# A scan over the biaxial strain in the (0001) plane to reach a wanted volume per atom for MoP (WC type)

The question here is at which biaxial strain in the (0001) plane the volume per atom of MoP (WC type) reaches 13.953 Å³, within 0.030 Å³. We answer it with PBEsol calculations in VASP. Runs can be done at -3, -2, -1 and 0 %, but not at any setting in between or beyond.

The search begins at 0 %, with a result of 14.144 Å³. The value we have is too high, and we know that stretching a crystal usually gives it more volume. That points us to -2 %. This run gives 13.768 Å³. Drawing a straight line through the last two points puts the target near -1.0 %, so we run at -1 %, the closest setting available, and get 13.953 Å³. That falls close enough to 13.953 Å³, and the search is done.